### Screening of films that contain aluminium for a target band gap

Calculations with PBEsol in GPAW are made, candidate by candidate, to find which of 9 films that contain aluminium reaches a band gap of 0.65 eV within 0.07 eV. Values of mean nearest-neighbour distance from earlier calculations are available for all candidates. They are given below.

| candidate | crystal structure | film | mean nearest-neighbour distance (Å) |
|---|---|---|---|
| AlGa3In2As6(10-10) | P31m | 18.4 Å | 2.478 |
| BaSrAlGa3(11-20) | P3m1 | 6.6 Å | 2.827 |
| Al2Pt(110) | antifluorite | 8.3 Å | 2.504 |
| Al4As3P(010) | Cm | 7.9 Å | 2.391 |
| AlN(110) | zinc blende | 6.2 Å | 1.830 |
| AlNi(11-20) | R-3m | 8.1 Å | 2.432 |
| AlInAs2(11-20) | R3m | 4.2 Å | 2.459 |
| Ti3Al(10-10) | – | 10 Å, Al at the surface | 2.787 |
| AlGaBi2(11-20) | P3m1 | 8.9 Å | 2.721 |

A trend is known from earlier results for films that contain aluminium: a larger mean nearest-neighbour distance mostly goes with a smaller band gap. It is applied here to guide the choice. Calculation of the first candidate, Al2Pt(110), yields 0.00 eV. With the result too low, Al4As3P(010) is calculated next, as its mean nearest-neighbour distance of 2.391 Å is smaller. The value obtained is 1.64 eV. A linear estimate from the last two results places the target at a mean nearest-neighbour distance near 2.459 Å. The closest remaining candidate is AlInAs2(11-20), at 2.459 Å, which yields 1.67 eV. The result for AlInAs2(11-20) moved away from the target, against the rule of thumb, so the mean nearest-neighbour distance is not all that counts. The search is continued. As the last value lies above the target, AlGa3In2As6(10-10), with a larger mean nearest-neighbour distance of 2.478 Å, follows. It yields 0.71 eV. This result is close enough to 0.65 eV, and the crystal is taken as the one sought. In total, four runs were made.